## Adjusting biaxial strain in the (001) plane to reach a target strain normal to the plane in MnZn (CsCl type)

For MnZn (CsCl type), the biaxial strain in the (001) plane is varied until the strain normal to the plane comes to -3.0 % within 0.3 %, with each run calculated by PBE in the unnamed plane-wave code. Runs are possible only at the following settings: -1.6, -0.8, +0.8 and +1.6 %.

The first run, at -1.6 %, gives 3.4 %. At present the value is too high. Physics tells us that a crystal that is stretched in a plane usually gets thinner across it, so -0.8 % comes next. Its result is 1.6 %. From the last two runs, a straight line puts the target at about +1.24 %. Closest to that is +1.6 %, with a result of -2.9 %. Here the result falls within the tolerance around the target -3.0 %, and the search ends.

Below, the runs described in this report are given in the order in which they were performed.

```
strain (%)  normal strain (%)
-1.6                      3.4
-0.8                      1.6
1.6                      -2.9
```